The maximum zone-centre vibration frequency of MgCN2 (R-3m) should reach 2103.8 cm⁻¹, within 5.0 cm⁻¹. The share of Mg replaced by Cd needed for this is found from PBEsol calculations in VASP. Calculations are available only at the following settings: 0, 33.3, 66.7 and 100 %.

The first run, at 0 %, gives 2145.4 cm⁻¹. A value that is too high at an extreme setting leaves one direction open. The search moves to 66.7 %, which gives 2073.3 cm⁻¹. By a linear estimate, the target lies at about 38 %. The next run uses the nearest available setting, 33.3 %, and gives 2107.2 cm⁻¹. That meets the target: at 33.3 % the value is 2107.2 cm⁻¹, after three runs.